## SnSe (single layer): control of the ionisation energy by variation of the biaxial strain in its plane

The aim is to identify the biaxial strain in its plane for which the ionisation energy of SnSe (single layer) equals 4.25 eV to within 0.01 eV. This is addressed by calculations with Quantum ESPRESSO at the WC level. Structural relaxation was carried out with PBE before the calculations reported here. Runs are possible at -0.75, 0, +0.75 and +1.5 % only, and no other settings were considered.

The search is started at 0 %, which yields 4.33 eV. As the value is too high and one run gives no indication of the direction to take, the calculation is repeated at +1.5 %, yielding 4.50 eV. A straight line through the last two results reaches the target at about -0.71 %. The nearest available setting, -0.75 %, gives 4.25 eV. This is within the tolerance of the target, 4.25 eV, and the search was ended after three runs.